Which of 8 crystals of three elements has an effective electron mass of 0.761 mₑ, within 0.020 mₑ, was determined by calculating the effective electron mass of the candidates one by one with vdW-DF-C09 in SIESTA. Prior to these calculations, all structures were relaxed at the rev-vdW-DF2 level.

Earlier calculations provide the band gap for every candidate. These values are given below.

```
candidate  structure  band gap (eV)
Ge2TeSe       Pmc2_1            0.4
InBN2           Amm2            1.0
Sn2SeS        Pmn2_1            0.6
MoTeSe            Cm            0.6
WMoO6         Pmc2_1            1.2
Al3B5N8         Imm2            2.4
SnBi4Te7       P-3m1            0.4
Ga2PCl         P-6m2            0.8
```

Candidates were selected with the help of earlier results for crystals of three elements, which show that a larger band gap mostly coincides with a larger effective electron mass.

The search was started with Al3B5N8, giving 0.840 mₑ. As the value was too high, WMoO6 was taken next because of its smaller band gap of 1.2 eV. A value of 0.767 mₑ was obtained. Agreement within the tolerance was thereby obtained, and the search among the crystals was ended after two runs.